### Which pressure brings WPCl (P-6m2) to the wanted density?

We calculate the density of WPCl (P-6m2) with PBE+D3(BJ) in GPAW 26.7.0 at several values of the pressure, and stop when it reaches 8.27 g/cm³ within 0.01 g/cm³. We restrict the search to 0, 0.5, 1 and 2 GPa, since the setup allows runs at these settings only.

Our first run uses 0 GPa and returns 8.21 g/cm³. The result so far is too low. Since pressure raises the density, the search moves to 0.5 GPa, which gives 8.27 g/cm³. The result matches 8.27 g/cm³ within the tolerance, and the search stops after two runs.